# Protocol: the pressure needed for a target minimum optical phonon frequency of LiCu2Si (Heusler)

I want to find the pressure at which LiCu2Si (Heusler) has a minimum optical phonon frequency of 145.1 cm⁻¹, within 3.0 cm⁻¹. For this, I run PBEsol calculations in VASP 6.6.1. I can run the calculations only at the following settings: 0, 5, 10, 15 and 20 GPa.

At 0 GPa, the first calculation yields 139.4 cm⁻¹.

I began at the extreme setting of the range. That result fell short of the target, which leaves only the settings on one side. With 5 GPa I get 155.4 cm⁻¹.

The search ends without a match. Neighbouring settings 0 GPa and 5 GPa bracket the target of 145.1 cm⁻¹, yet both results stay outside the tolerance. I record 0 GPa as the closest, with 139.4 cm⁻¹, and note that linear interpolation puts the target at about 1.8 GPa.